We require a crystal, from 11 crystals that contain nitrogen, whose minimum direct gap is 2.7 eV (tolerance 0.1 eV). Each candidate is calculated in turn with SIESTA 5.4.2 at the LDA level. Structural relaxation was carried out separately, with r2SCAN, prior to these calculations. Known values of mean atomic mass for the candidates are as follows.

| candidate | structure | mean atomic mass (u) |
|---|---|---|
| Y2GaIn3N6 | Cm | 56 |
| GaInH6N2F6 | Cm | 21 |
| Si3Ge3N8 | Imm2 | 30 |
| Ba2NF | P-3m1 | 77 |
| ScAl5N6 | P-4m2 | 22 |
| Sc3In4BN8 | P3m1 | 45 |
| Al3In2BN6 | Cm | 34 |
| Sc4Al3N7 | R-3m | 26 |
| LiGe2N3 | Cmc2_1 | 32 |
| YAl2N3 | C2/c | 31 |
| Si3GeSn2N8 | Pm | 36 |

Earlier results for crystals that contain nitrogen show that those with a higher mean atomic mass mostly have a smaller minimum direct gap. This guides the choice of candidates.

The first candidate is YAl2N3, with a minimum direct gap of 2.0 eV. This is below the target, so a crystal with a lower mean atomic mass was chosen next: GaInH6N2F6, whose mean atomic mass is 21 u. It gives 4.7 eV. The value exceeds the target. We therefore moved to Si3Ge3N8, whose mean atomic mass is higher at 30 u, and obtained 2.0 eV. The straight line through the two latest results meets the target at a mean atomic mass of about 28 u. Among the remaining crystals Sc4Al3N7, with 26 u, is closest, and its result is 1.5 eV. The result for Sc4Al3N7 moved away from the target, contrary to the rule of thumb, so the mean atomic mass is not the only factor at work. Next comes ScAl5N6, chosen for its lower mean atomic mass of 22 u because the last result was too low, and it yields 2.7 eV. This crystal fits the target, and the search stops here.